### Candidates for a given work function from films with (11-20) faces

The question is which of 15 films with (11-20) faces has a work function of 4.031 eV, within 0.060 eV. The work function is calculated one candidate at a time with PBEsol in GPAW.

Earlier calculations provide one mean nearest-neighbour distance per candidate. The table lists these values.

```
candidate        crystal structure                    film  mean nearest-neighbour distance (Å)
NiCu(11-20)                   R-3m                   5.0 Å                                 2.40
CaMgSi(11-20)                    –  9 Å, Mg at the surface                                 2.79
TiAl(11-20)                WC type                   5.7 Å                                 2.69
BeGeAs2(11-20)                P3m1                   5.7 Å                                 2.27
AlAgAu(11-20)                  R3m                   7.4 Å                                 2.59
Ga2TeSe(11-20)                R-3m                   7.9 Å                                 2.63
SrMn2As2(11-20)              P-3m1                   7.9 Å                                 2.50
TiP(11-20)                P6_3/mmc                   3.5 Å                                 2.38
BaSn5(11-20)                P6/mmm                  10.7 Å                                 3.10
LiIr(11-20)                WC type                   4.0 Å                                 2.56
VReB4(11-20)                 P-6m2                   7.1 Å                                 1.86
TaNb2B6(11-20)                   –  9 Å, Ta at the surface                                 1.98
Bi(11-20)                     R-3m                  13.6 Å                                 3.03
TiAl3Cu(11-20)                P3m1                   6.2 Å                                 2.54
MgBi(11-20)                WC type                   7.3 Å                                 3.05
```

The choice of candidates follows a trend seen in earlier results for films with (11-20) faces. In these, a larger mean nearest-neighbour distance usually comes with a smaller work function. First, TiP(11-20) is calculated. The result is 4.976 eV. This is too high. A crystal with a larger mean nearest-neighbour distance is next: Bi(11-20), with 3.03 Å. It gives 4.036 eV. This is the crystal that was looked for. No further candidates need to be checked.